The question is at which biaxial strain in the (001) plane the density of MgCd5Te3S3 (Pm) reaches 4.654 g/cm³, within 0.010 g/cm³. We answer it with PET-OMat-S calculations in UPET. The available runs are at 0, +1.2, +2.4 and +3.6 % only.

We start at 0 % and get 4.868 g/cm³.
So far the result is too high. The physics helps here: stretching a crystal usually lowers its density. Following that, we run +2.4 % and obtain 4.726 g/cm³.
Fit a straight line to the last two results and the target lands at roughly +3.6 %. At +3.6 %, the nearest setting, we get 4.658 g/cm³.
The result matches 4.654 g/cm³ within the tolerance, which ends the search after three runs.